### Looking for a target band gap among crystals of two elements

Goal: among 9 crystals of two elements, find one whose band gap is 1.205 eV, allowing 0.050 eV either way. We run LAK in VASP for one candidate at a time. We relaxed the structures with rVV10 first and then ran the calculations on them.

Known mean atomic mass of the candidates:

```
candidate	structure	mean atomic mass (u)
WS2	R3m	83
GeP	C2/m	52
PbP	C2/m	119
SnSe	Pnma	99
WSe2	R3m	114
ReTe2	Pa-3	147
SnS	Pnma	75
ReTe2	P6_3/mmc	147
WO2	R3m	72
```

Among crystals of two elements, a higher mean atomic mass has mostly gone together with a smaller band gap in earlier results, which helps guide the choice here.

1. Our first calculation is for ReTe2 (Pa-3). The result is 0.000 eV.
2. Too low, so the next candidate should have a lower mean atomic mass. We take WS2 (83 u) and get 1.195 eV.

So this crystal matches within the tolerance, and the search stops here.